Biaxial strain in its plane needed for a chosen film height in HfPt3Se8 (single layer)

At which biaxial strain in its plane does the film height of HfPt3Se8 (single layer) reach 3.16 Å, within 0.01 Å? We answer this with PET-OMat-S calculations in UPET. The search is limited to 0, +0.8, +1.6 and +2.4 %. Runs at other settings are not possible.

A first calculation at +2.4 % returns 3.09 Å.

After a first run at the end of the range that came out too low, only one direction is left. +0.8 % gives 3.16 Å. This is within the tolerance, so the search ends.